**A crystal with a chosen band gap among crystals of space group I-4 that contain oxygen**

One candidate at a time, PBE calculations in CP2K give the band gap of 11 crystals of space group I-4 that contain oxygen, until one reaches 3.939 eV within 0.070 eV. The geometries come from an earlier relaxation with r2SCAN. The table below gives the known mean atomic mass of every candidate.

| candidate | mean atomic mass (u) |
|---|---|
| Ba2WTeO8 | 60 |
| Zr2NbAlO8 | 36 |
| ScHf2TaO8 | 59 |
| BaSrHfSnO6 | 62 |
| Zn4SiSnO8 | 38 |
| HfTiGe2O8 | 42 |
| ZrHfTiGeO8 | 43 |
| Hf2NbAlO8 | 50 |
| ZrHfNbAlO8 | 43 |
| SrMgZrSnO6 | 42 |
| Sc2TaNbO8 | 41 |

Previous work on crystals of space group I-4 that contain oxygen shows that their mean atomic masses and band gaps mostly increase together, which guides the selection.

First comes HfTiGe2O8, whose band gap is 2.636 eV.

Too low. The next candidate should have a higher mean atomic mass, so we take BaSrHfSnO6 (62 u). Its result is 4.096 eV.

A straight line through the last two results puts the target at a mean atomic mass of about 60 u. Of the remaining candidates, Ba2WTeO8 comes nearest, with 60 u, and it gives 3.426 eV.

No crystal meeting the condition was found in three runs. Taken together with the guiding rule, the results narrow the wanted mean atomic mass to the interval between 60 u and 62 u. The untried candidates all lie outside it, so the search ends. The closest value obtained was 4.096 eV, for BaSrHfSnO6.